Which share of Ge replaced by Ga gives Si2Ge (C2/m) the wanted maximum gap near the Fermi level

BLYP calculations in SIESTA 5.4.2 are used to find the share of Ge replaced by Ga that gives Si2Ge (C2/m) a maximum gap near the Fermi level of 0.43 eV. A result within 0.02 eV counts as a match. The geometries used here come from an earlier relaxation with PBE. Only 0, 8.33, 12.5 and 25 % can be used as settings.

At 8.33 %, the first result is 0.73 eV. Too high. A single run cannot show the direction, so 25 % is tried next. It gives 0.44 eV. This lies close enough to the target of 0.43 eV. The search stops after two runs.